# The Young's modulus of crystals that contain sulfur: a screening for a target value

The search covers 11 crystals that contain sulfur. The target is a Young's modulus of 90 GPa with a tolerance of 2 GPa, and each candidate is calculated singly with MACE-MPA-0+D3(BJ) in MACE 0.3.16. For each candidate, earlier calculations provide the volume per atom. They are summarised below.

| candidate | structure | volume per atom (Å³) |
|---|---|---|
| InCuSeS | Cc | 22.672 |
| AlGaS3 | C2/m | 18.782 |
| ZnSO4 | F-43m | 20.361 |
| ZrHf2Ti2S10 | C2 | 20.631 |
| SnS2 | P4_2/nmc | 25.140 |
| ZrPtSe2S2 | Pm | 21.716 |
| ZrTiSe2S2 | P3m1 | 21.580 |
| BeSnS2 | Cm | 19.872 |
| GaIn3Se2S2 | P3m1 | 27.198 |
| CdS | rock salt | 20.049 |
| Bi5SbTe2S7 | Cm | 27.514 |

Among crystals that contain sulfur, a larger volume per atom mostly goes with a smaller value of the Young's modulus, according to earlier results. The search uses this relation.

SnS2 is calculated first. The result is 34 GPa. The target lies above this value. The next crystal should have a smaller volume per atom, and AlGaS3, at 18.782 Å³, is chosen. Its result is 103 GPa. Drawing a straight line through the two latest results gives a volume per atom of roughly 19.980 Å³. Among those left, CdS lies nearest, at 20.049 Å³. It yields 91 GPa. The target is met by CdS, with 91 GPa. Altogether three runs were needed.